Among 10 crystals of space group R-3, we seek one whose band gap equals 1.020 eV within 0.100 eV, evaluating the candidates one after another with PBE+U in GPAW. The crystal structures used here had been relaxed beforehand with a different method, PBE.

The following table collects the mean atomic mass, which is known in advance for all candidates.

| candidate | mean atomic mass (u) |
|---|---|
| La2ZnNiS6 | 59.43 |
| Cu2IrOsO6 | 60.55 |
| KSbN2O8 | 26.41 |
| La2ZnNiO6 | 49.79 |
| La2ZnNiSe6 | 87.57 |
| KV2SbO8 | 32.56 |
| Ag2ReMoO6 | 59.39 |
| FeCo3S8 | 40.76 |
| CdCo2Sb2P6O24 | 29.82 |
| BaSnF6 | 46.25 |

Previous results for crystals of space group R-3 suggest that their band gap mostly falls as the mean atomic mass rises, being smaller where the mean atomic mass is higher. This relation guided which candidates were tried. The search starts with La2ZnNiS6, for which the band gap is 0.000 eV. The result is below the target, so La2ZnNiO6, with a lower mean atomic mass of 49.79 u, is calculated next and gives 1.080 eV. This crystal therefore meets the target of 1.020 eV, which completes the search after two runs.